Among 15 films that contain oxygen, the goal is an electron affinity of 2.70 eV, within 0.20 eV. Candidates are calculated individually with WC using SIESTA 5.4.2. Before these calculations, the structures had been relaxed with a different method, PBE.

The band gap values below come from earlier calculations, one for each candidate.

```json
[
  {"candidate": "Sc2O3(10-11)", "crystal structure": "R-3c", "film": "8.9 Å", "band gap (eV)": 3.49},
  {"candidate": "LaYO3(11-20)", "crystal structure": "P3m1", "film": "5.7 Å", "band gap (eV)": 3.05},
  {"candidate": "LaClO(100)", "crystal structure": "P4/nmm", "film": "10.3 Å", "band gap (eV)": 4.09},
  {"candidate": "AlInCdO4(11-20)", "crystal structure": "R3m", "film": "6.7 Å", "band gap (eV)": 1.19},
  {"candidate": "Bi4PClO4(010)", "crystal structure": "C2/m", "film": "3.9 Å", "band gap (eV)": 1.12},
  {"candidate": "Na2TaNbO6(11-20)", "crystal structure": "R-3", "film": "11.1 Å", "band gap (eV)": 2.64},
  {"candidate": "ZrO2(100)", "crystal structure": "P4_2/nmc", "film": "7.2 Å", "band gap (eV)": 3.48},
  {"candidate": "Ge2N2O(010)", "crystal structure": "Cmc2_1", "film": "5.8 Å", "band gap (eV)": 1.40},
  {"candidate": "LaCuO2(10-10)", "crystal structure": "R-3m", "film": "6.7 Å", "band gap (eV)": 0.41},
  {"candidate": "KCaCO3F(11-20)", "crystal structure": "P-6m2", "film": "5.2 Å", "band gap (eV)": 4.39},
  {"candidate": "Y2Si2O7(110)", "crystal structure": "–", "film": "11 Å, O at the surface", "band gap (eV)": 4.33},
  {"candidate": "NaNbO3(10-11)", "crystal structure": "R-3", "film": "17.9 Å", "band gap (eV)": 3.76},
  {"candidate": "HgSnCO(11-20)", "crystal structure": "R3m", "film": "10.9 Å", "band gap (eV)": 0.42},
  {"candidate": "In2CO(11-20)", "crystal structure": "R3m", "film": "3.7 Å", "band gap (eV)": 0.45},
  {"candidate": "TiO2(001)", "crystal structure": "Pnma", "film": "13.6 Å", "band gap (eV)": 2.37}
]
```

Earlier results for films that contain oxygen suggest that a larger band gap usually goes with a smaller electron affinity, and we use that to guide the choice.

1. First up is LaCuO2(10-10), and its electron affinity is 3.59 eV.
2. This is too high. Going to a larger band gap leads to Ge2N2O(010), at 1.40 eV, which gives 4.98 eV.
3. For Ge2N2O(010) the result moved away from the target, which shows that the band gap alone is not a reliable guide. Since the result is too high, I moved to a crystal with a larger band gap, namely NaNbO3(10-11) (3.76 eV), which gives 2.57 eV.

With 2.57 eV, NaNbO3(10-11) is within tolerance, and the search stops after three runs.